The question is which of 10 crystals that contain iodine reaches a density of 4.152 g/cm³, within 0.090 g/cm³. Each candidate is calculated in turn, with MACE-MPA-0 in MACE. Each candidate's mean atomic mass is already available:

```
candidate            mean atomic mass (u)
In3ICl2 (P-6m2)                      90.4
CsPbIBr2 (P4/mmm)                   125.4
CsInI2 (P-3m1)                      125.4
Ni3Sn2IN (R3m)                       79.2
InPbI3 (Cmcm)                       140.5
CaLi4Se2I2 (P4/mmm)                  53.3
KCaIBr2 (Pmma)                       73.2
Ca2IN (R-3m)                         55.3
Cs2IBr (P4/mmm)                     118.2
CsBaI3 (Pnma)                       130.2
```

Guide for the search: in earlier results for crystals that contain iodine, the density is mostly higher where the mean atomic mass is higher.

First candidate: Ca2IN. Its density comes out at 3.970 g/cm³. The result is too low. Next is a crystal with a higher mean atomic mass: KCaIBr2, with 73.2 u. It gives 2.984 g/cm³. The result of KCaIBr2 contradicts the rule of thumb. It lies further from the target. The mean atomic mass is not the only factor. The search goes on. Result too low. Next candidate In3ICl2, mean atomic mass 90.4 u, higher than before. Result 4.006 g/cm³. Below the target. Next candidate: Cs2IBr, with a higher mean atomic mass of 118.2 u. Result: 4.232 g/cm³. This is the crystal we were looking for. No further candidate is needed.